This search covers 10 crystals of space group P-4m2 that contain sulfur. The target elastic constant C33 is 71.1 GPa, within 1.0 GPa. Candidates are calculated one after the other with PET-OMAD-S in UPET. For each candidate, earlier calculations provide the mean nearest-neighbour distance. These values are listed below.

| candidate | mean nearest-neighbour distance (Å) |
|---|---|
| CdHgS2 | 2.528 |
| MgHgS2 | 2.470 |
| Mg2SeS | 2.486 |
| CuInS2 | 2.335 |
| CsKMgS2 | 2.858 |
| Zn2TeS | 2.427 |
| Zn6Te4SeS | 2.523 |
| Cd2SeS | 2.557 |
| Zn2SeS | 2.359 |
| Hg2SeS | 2.577 |

Earlier results for crystals of space group P-4m2 that contain sulfur show a trend. Those with a larger mean nearest-neighbour distance mostly have a lower elastic constant C33. This guides the choice of candidates. Zn6Te4SeS is calculated first. The elastic constant C33 is 76.6 GPa. Too high. So the next candidate has a larger mean nearest-neighbour distance. This is Hg2SeS, at 2.577 Å. Result: 63.4 GPa. A straight line through the last two results puts the target at a mean nearest-neighbour distance of about 2.546 Å. Closest among those left is Cd2SeS (2.557 Å), which gives 66.3 GPa. The last result is too low, so the search moves to a smaller mean nearest-neighbour distance. CdHgS2 (2.528 Å) gives 69.2 GPa. Search ended. Based on the results so far and the search rule, the wanted crystal should have a mean nearest-neighbour distance between 2.523 Å and 2.528 Å. No untried candidate lies in this range. The closest result was that of CdHgS2, with 69.2 GPa.